# Al2O3 (R3m): share of Al replaced by Ga needed for a given mean nearest-neighbour distance

Target: a mean nearest-neighbour distance of 1.906 Å (within 0.004 Å) for Al2O3 (R3m). The share of Al replaced by Ga is varied and each setting is calculated with PBEsol in VASP. The answer is limited to the computed settings, which are 0, 25, 50, 75 and 100 %.

A first calculation at 100 % yields 1.946 Å. A value above the target at the end of the range leaves only one direction open. The run with 50 % comes next and gives 1.895 Å. The target lies between the results at 50 % and 100 %, so 75 % is next. It gives 1.915 Å. Neither 50 % nor 75 %, two neighbouring settings, gives a result within the tolerance, although the target of 1.906 Å lies between them. Setting 75 % is closer, with 1.915 Å. The target would be reached at about 64 % on a straight line between the two.